Determination of the thickness of a film with (001) faces at which BaSe (rock salt) attains a specified electron affinity

The aim is to find the thickness of a film with (001) faces at which BaSe (rock salt) has an electron affinity of 1.82 eV, to within 0.02 eV. Calculations were performed with r2SCAN using VASP. Calculations are available only at the following settings: 6.7, 10, 13.3 and 16.7 Å.

At 16.7 Å, the initial calculation yields 2.12 eV. A value that is too high at the outermost setting leaves only one direction open. This was the outcome of the first run, and the search continued with 10 Å, which gave 2.03 eV. Continuing in the same direction, the calculation at 6.7 Å gives 1.81 eV. The search therefore ends, having required three runs in total.

The table below summarises the runs described above, listed in the sequence in which they were made.

```
thickness (Å),electron affinity (eV)
16.7,2.12
10,2.03
6.7,1.81
```